### Searching crystals of three elements for a target minimum direct gap

Which of 11 crystals of three elements has a minimum direct gap of 2.32 eV, within 0.20 eV? This is found by calculations with LDA in ABINIT 10.8.3, one candidate at a time. For the structures, an earlier relaxation with PBEsol was used. The mean atomic mass is already known for each candidate. It is listed below.

| candidate | mean atomic mass (u) |
|---|---|
| PbZrO3 (cubic perovskite) | 69 |
| K2TeCl6 (Fm-3m) | 46 |
| LiAsO3 (R-3c) | 26 |
| RbInTe2 (I4/mcm) | 114 |
| SrSnO3 (cubic perovskite) | 51 |
| NaNbN2 (R-3m) | 36 |
| BPO4 (P3_121) | 18 |
| SrHfO3 (P4mm) | 63 |
| LiAlH4 (P-43m) | 6 |
| AgBiS2 (R-3m) | 95 |
| Zn2SeS (P3m1) | 60 |

Earlier results are available for crystals of three elements. They show that those with a higher mean atomic mass mostly have a smaller minimum direct gap, and the candidates are chosen accordingly.

A first calculation is made for RbInTe2. It gives 1.21 eV. Too low a value is found. Next comes AgBiS2, whose mean atomic mass is lower, at 95 u. The result is 1.07 eV. The result for AgBiS2 moved away from the target. This goes against the rule of thumb. So the mean atomic mass is not all that counts. The search is continued. Because the last result is too low, SrHfO3 was taken next, as its mean atomic mass of 63 u is lower, and the calculation gives 3.95 eV. A straight line through the last two results puts the target at a mean atomic mass of about 81 u. Of the crystals left, PbZrO3 comes nearest, with 69 u. It gives 2.36 eV. With this crystal, the search is complete after four runs.